## Screening crystals of three elements for a specified density

Among 10 crystals of three elements, a density of 7.41 g/cm³, within 0.20 g/cm³, is sought. Each candidate is calculated in turn with SevenNet-l3i5 in SevenNet.

Each candidate is listed with its known mean atomic mass:

| candidate | structure | mean atomic mass (u) |
|---|---|---|
| Mg4SO3 | Pm-3m | 22.16 |
| Si4Ge3C | P3m1 | 42.78 |
| GaBP2 | P3m1 | 35.62 |
| TiNiGe2 | Pmn2_1 | 62.95 |
| AlRu2Mo | Heusler | 81.27 |
| Mg4Ta2O9 | P3 | 40.21 |
| In2TeO2 | I4/mmm | 77.85 |
| Na2CuO2 | I4/mmm | 28.30 |
| AgGaS2 | I-42d | 60.43 |
| AlCo3C | Pm-3m | 43.16 |

Within crystals of three elements, earlier results show mean atomic mass and density mostly rising together, a higher mean atomic mass with a higher density. This guides the search.

Mg4Ta2O9 is calculated first and gives 5.85 g/cm³. The value falls short of the target, so the next candidate has a higher mean atomic mass. AgGaS2, at 60.43 u, gives 4.52 g/cm³. Contrary to the rule of thumb, the result for AgGaS2 moved away from the target, which shows that mean atomic mass is not all that counts. To raise the result, we selected a crystal with a higher mean atomic mass: AlRu2Mo, at 81.27 u. Its calculation yields 9.42 g/cm³. Drawing a straight line through the two most recent results points to a mean atomic mass of roughly 72.72 u. Among the candidates left, In2TeO2 lies closest, at 77.85 u, and its calculation returned 7.45 g/cm³. This meets the target within the tolerance, so the search ends here with this crystal.